The strain along [100] under uniaxial stress is sought at which the density of FeCoNi2B4 (Pm) reaches 7.273 g/cm³, within 0.008 g/cm³. This is answered by calculations with MACE-MPA-0 in MACE. Only the settings -3, -1.5, 0, +1.5 and +3 % are available for runs.

The search is started at −3 %. The result is 7.346 g/cm³. The present value is too high. The side to search is set by a known relation: stretching a crystal usually lowers its density. Accordingly 0 % is used. It yields 7.273 g/cm³. The target of 7.273 g/cm³ is therefore reached within the tolerance. The search stops here.